Calculations with PET-MAD-S 1.6 in UPET 0.3.1 are used to find at which pressure the volume per atom of CaMgTe2Se8 (I-4) comes to 25.349 Å³, within 0.200 Å³. The choice of setting is limited to 0, 2, 4 and 8 GPa.

The search begins at 0 GPa, which gives 26.455 Å³. So far the value is too high. We know that pressure lowers the volume per atom. The search therefore moves to 4 GPa and obtains 24.618 Å³. Drawing a straight line through the last two results gives about 2.4 GPa. At 2 GPa, the nearest setting, the result is 25.438 Å³. The target is met within the tolerance, and the search is complete.